Using CP2K and rev-vdW-DF2, we look for the pressure at which the calculated lattice parameter a of Pt (fcc) equals 3.919 Å, allowing a deviation of 0.003 Å. The calculations in this exercise can only be run at the following settings: 0, 4, 8 and 16 GPa.

As a starting point we take 4 GPa, and the result is 3.937 Å. Since the value is too high and pressure usually shortens the lattice parameters, there is no need to test settings on the other side. The next run, at 8 GPa, produces 3.920 Å. This result is within the tolerance, which completes the search.